### The transverse speed of sound of crystals of space group I4/mmm and the search for a target value

This part of the report searches 11 crystals of space group I4/mmm for one with a transverse speed of sound of 2.69 km/s, within 0.10 km/s, and the transverse speed of sound of each candidate is calculated in turn with r2SCAN in the unnamed code. Earlier calculations provide the mean nearest-neighbour distance of all the candidates, and these values are collected in the following table.

```json
[
  {"candidate": "La2Sb", "mean nearest-neighbour distance (Å)": 3.3269},
  {"candidate": "ZrV2C3", "mean nearest-neighbour distance (Å)": 2.0502},
  {"candidate": "WSi2", "mean nearest-neighbour distance (Å)": 2.5901},
  {"candidate": "K2Na3Cl5", "mean nearest-neighbour distance (Å)": 2.8182},
  {"candidate": "Ti2MoN3", "mean nearest-neighbour distance (Å)": 2.1092},
  {"candidate": "YSc2InAs4", "mean nearest-neighbour distance (Å)": 2.8094},
  {"candidate": "Ru2Ge3", "mean nearest-neighbour distance (Å)": 2.5910},
  {"candidate": "Al4Co2AgRu", "mean nearest-neighbour distance (Å)": 2.4801},
  {"candidate": "Ba8As4H2O", "mean nearest-neighbour distance (Å)": 2.8411},
  {"candidate": "Lu3InN4", "mean nearest-neighbour distance (Å)": 2.3463},
  {"candidate": "Cr2Pd5Pt", "mean nearest-neighbour distance (Å)": 2.7505}
]
```

Since earlier results for crystals of space group I4/mmm show that a larger mean nearest-neighbour distance generally comes with a lower transverse speed of sound, this was used as a guide in the search.

The search begins with Ti2MoN3, for which the calculation gives 4.60 km/s. The result is too high, which points to a larger mean nearest-neighbour distance. The next candidate is therefore Cr2Pd5Pt, with a mean nearest-neighbour distance of 2.7505 Å, and it gives 2.35 km/s. According to a straight line through the last two results, a mean nearest-neighbour distance of about 2.6536 Å should meet the target. The closest of the remaining crystals is Ru2Ge3, with 2.5910 Å, which gives 2.71 km/s. This meets the target of 2.69 km/s within the tolerance, so the search ends with this crystal after three runs.